WSe2 (single layer): the share of Se replaced by S that gives the wanted lattice parameter a

The share of Se replaced by S at which the lattice parameter a of WSe2 (single layer) reaches 3.149 Å, within 0.006 Å, is sought by calculations with PBEsol in GPAW 26.7.0. Calculations are available for 0, 16.7, 50, 83.3 and 100 % only.

Starting at 16.7 %, a value of 3.248 Å is obtained.

With the value too high and only one run available, the direction is unknown. A second run is therefore made at 83.3 %, giving 3.164 Å.

From the last two runs, a straight line suggests about 95 %. The closest setting available is 100 %, which yields 3.146 Å.

This is within the tolerance, and the search is ended.

All runs described above are listed below in the order in which they were made.

```
share replaced (%)	a (Å)
16.7	3.248
83.3	3.164
100	3.146
```